**Finding a wanted formation energy among crystals that contain scandium**

Among 15 crystals that contain scandium, you look for a formation energy of −1.2367 eV/atom, with a tolerance of 0.1000 eV/atom. The calculations run one by one in SIESTA 5.4.2 with PBE. The table below lists the volume per atom of each candidate, taken from earlier calculations.

```
candidate           volume per atom (Å³)
ScSbO4 (P-4m2)                     11.38
Sr2ScVO6 (P4/mmm)                  12.71
ScCoO3 (R-3c)                       9.66
Sc2Si2O7 (C2/m)                    11.77
ScTe (P6_3/mmc)                    25.79
Ba2ScTaO6 (Amm2)                   14.42
Ba2ScNbO6 (Fm-3m)                  14.29
Ba2ScNbSe6 (Fm-3m)                 28.22
Sc3AlO6 (R3)                       11.06
Sc2InN3 (I4/mmm)                   12.17
Ba2ScNbS6 (Fm-3m)                  24.46
Sc2Sn2O7 (Fd-3m)                   12.29
Sc3AlN (Pm-3m)                     17.33
Sc2GaPt8Sb (R3m)                   18.01
Sc2Hf4FeSb2 (Amm2)                 21.08
```

Earlier results for crystals that contain scandium show that a larger volume per atom mostly goes with a higher formation energy. We use this to choose the next candidate.

1. The search begins with ScSbO4. The calculation yields a formation energy of −2.0777 eV/atom.
2. Since the value falls short of the target, Sc3AlN comes next, with a larger volume per atom of 17.33 Å³. It gives −1.2069 eV/atom.

The value is close enough to −1.2367 eV/atom, so this crystal is the answer.